The question here is which of 15 crystals of space group I-4 has a band gap of 2.511 eV, within 0.100 eV. We calculate the band gap one candidate at a time with PBE in GPAW 26.7.0. Here is the volume per atom for each candidate, known from earlier calculations:

```
candidate   volume per atom (Å³)
Zr2SiPbO8                  11.32
ScZnCdCuS4                 22.07
Al5Sb4As                   28.64
ZnHg4Te4Se                 33.88
Ga2HgTe4                   33.61
Al2CdS4                    23.27
Ga2HgS4                    23.94
Li2ZnSnSe4                 25.52
ScAl2InN4                  12.77
Zr2TiSiO8                  10.51
Li2AlGaTe4                 30.74
MgAu2SnS4                  24.16
In2CdSe4                   30.15
Al2CdTe4                   33.57
CaGa2Se4                   27.88
```

Among crystals of space group I-4, earlier results show that a larger volume per atom mostly comes with a smaller band gap. This guides which candidate we try next.

First up is Zr2TiSiO8, with a band gap of 3.088 eV. The result exceeds the target. The next choice, ScAl2InN4, has a larger volume per atom of 12.77 Å³ and gives 2.463 eV. So ScAl2InN4 is our crystal, with 2.463 eV, close enough to 2.511 eV. We needed two runs.